At which pressure does the Fermi velocity of Ti2AlCu (Cmmm) come to 3.087 ×10⁵ m/s, to within 0.005 ×10⁵ m/s? This is answered here by PBEsol calculations using VASP 6.6.1. Only the settings 0, 2, 4 and 6 GPa can be used for runs.

Starting at 6 GPa, the calculation yields 3.116 ×10⁵ m/s. The first run was made at an extreme of the available settings, and the value obtained was too high. Only the settings on one side therefore remain, and 4 GPa is taken next. It gives 3.086 ×10⁵ m/s. The result agrees with the target, 3.087 ×10⁵ m/s, to within the tolerance. The search is therefore stopped.